For Na3LiS4 (P-3m1), the strain normal to the plane depends on biaxial strain in the (0001) plane. Which value gives 0.876 %, within 0.080 %? PBEsol calculations in GPAW decide. Only a limited set of settings is available. It consists of -2.4, -1.2, +1.2 and +2.4 %.

We start at +1.2 %. The result is -0.391 %. Here the result is too low. It is known that a crystal that is stretched in a plane usually gets thinner across it. Following this, we try -1.2 %. It yields 0.411 %. The linear estimate from the last two runs is -2.6 %. Nearest to that is -2.4 %, which gives 0.846 %. It meets the tolerance. In total the search took three runs.